The question is which of 15 crystals of space group Pmmn has a minimum direct gap of 3.3 eV, within 0.2 eV. I calculate the minimum direct gap for one candidate at a time with PBEsol in Quantum ESPRESSO 7.5. Before starting, I collect the known formation energy of each candidate from earlier calculations in a table.

| candidate | formation energy (eV/atom) |
|---|---|
| MgZnO2 | -2.078 |
| Nb2O5 | -2.709 |
| NaTa3O8 | -2.780 |
| CaZnO2 | -2.187 |
| HfGeO4 | -2.460 |
| Ta3CuO8 | -2.463 |
| Ca2Mg2OF6 | -3.520 |
| CaMgO2 | -2.846 |
| ZrHfS4 | -1.411 |
| ZrHfSe4 | -1.079 |
| Ta2Se5 | -0.371 |
| Ta3AgO8 | -2.492 |
| MgCdO2 | -1.863 |
| ZnPbS2 | -0.498 |
| MgPbS2 | -0.962 |

For crystals of space group Pmmn, earlier results show the formation energy and the minimum direct gap mostly moving in opposite directions: a higher formation energy, a smaller minimum direct gap. I choose the candidates with this in mind.

For the first candidate, ZnPbS2, the result is 1.1 eV. The last value is too low. I continue with MgCdO2, whose formation energy of -1.863 eV/atom is lower, and get 1.6 eV. With the result below the target, I go to a lower formation energy and calculate CaMgO2 (-2.846 eV/atom). It gives 4.3 eV. The linear estimate points to a formation energy of about -2.482 eV/atom. I take Ta3AgO8, whose formation energy of -2.492 eV/atom is nearest among the remaining ones, and get 1.5 eV. From a straight line through the previous two points, I expect the target at a formation energy of roughly -2.720 eV/atom. I calculate Nb2O5 (-2.709 eV/atom), the nearest one left, and obtain 2.9 eV. Drawing a straight line through the last two results gives a formation energy of about -2.771 eV/atom for the target. Of those left, NaTa3O8 is closest, at -2.780 eV/atom. The result is 3.2 eV. The result is close enough to 3.3 eV, so this crystal is my answer.